Task: search 11 crystals with the Heusler structure for a density of 9.29 g/cm³ within 0.20 g/cm³, running PBEsol in the unnamed code for one candidate at a time.

The candidates, with their known mean atomic mass:

```json
[
  {"candidate": "LiCo2Sn", "mean atomic mass (u)": 61},
  {"candidate": "CrGaCo2", "mean atomic mass (u)": 60},
  {"candidate": "LiCo2Si", "mean atomic mass (u)": 38},
  {"candidate": "MnInPd2", "mean atomic mass (u)": 96},
  {"candidate": "TiTaCu2", "mean atomic mass (u)": 89},
  {"candidate": "ZnNi2Ge", "mean atomic mass (u)": 64},
  {"candidate": "Ru2SiGe", "mean atomic mass (u)": 76},
  {"candidate": "LiCo2Ge", "mean atomic mass (u)": 49},
  {"candidate": "Ti2CrPt", "mean atomic mass (u)": 86},
  {"candidate": "Ta2WMo", "mean atomic mass (u)": 160},
  {"candidate": "LiAl2Rh", "mean atomic mass (u)": 41}
]
```

Use the trend found earlier for crystals with the Heusler structure: a higher mean atomic mass mostly means a higher density.

Candidate 1 is LiAl2Rh, which gives 5.09 g/cm³. Since the value is too low, TiTaCu2 follows, its mean atomic mass being higher at 89 u. It yields 10.35 g/cm³. By a straight line through the last two points, the target needs a mean atomic mass near 79 u. Ru2SiGe, with 76 u, is closest among the rest and yields 9.75 g/cm³. The last two results, on a straight line, meet the target at a mean atomic mass of about 66 u. Nearest among those left: ZnNi2Ge, 64 u, giving 9.05 g/cm³. The results so far and the rule guiding the search place the mean atomic mass of the wanted crystal between 64 u and 76 u. No untried candidate lies in this range, so the search ends without a match. The closest result was that of ZnNi2Ge, at 9.05 g/cm³.